This search determines the biaxial strain in its plane that brings the work function of FeI2 (single layer) to 5.08 eV, within 0.01 eV. Calculations use PW91 and are performed in GPAW. Runs are available only at the following settings: -2.4, -1.2, 0, +1.2 and +2.4 %.

At 0 %, the calculated value is 5.02 eV. Since the value falls short of the target and a single point gives no slope, a run at −2.4 % follows. Result: 4.90 eV. A straight line through the two most recent results crosses the target at approximately +1.2 %. Calculated at +1.2 %: 5.07 eV. The result agrees with the target of 5.08 eV within the tolerance. The search is complete after three runs.